Finding the pressure that gives BeTe (NiAs type) a chosen mean nearest-neighbour distance

Which pressure gives BeTe (NiAs type) a mean nearest-neighbour distance of 2.5595 Å, within 0.0080 Å? We answer this with PBEsol calculations in Quantum ESPRESSO 7.5. The answer has to come from a fixed set of settings, because runs are possible only at 0, 5, 10 and 20 GPa.

We begin at 0 GPa, which gives 2.6554 Å. The value so far is too high. Since pressure usually brings the atoms closer together, we move to 5 GPa, which gives 2.6031 Å. We fit a straight line to the last two runs and read off about 9.2 GPa. The run at 10 GPa, nearest to that, gives 2.5615 Å. We are now within the tolerance, so no further run is needed. The search takes three runs in total.

The following table gathers each of these runs in the sequence we performed them.

```
pressure (GPa)  mean nearest-neighbour distance (Å)
0                                            2.6554
5                                            2.6031
10                                           2.5615
```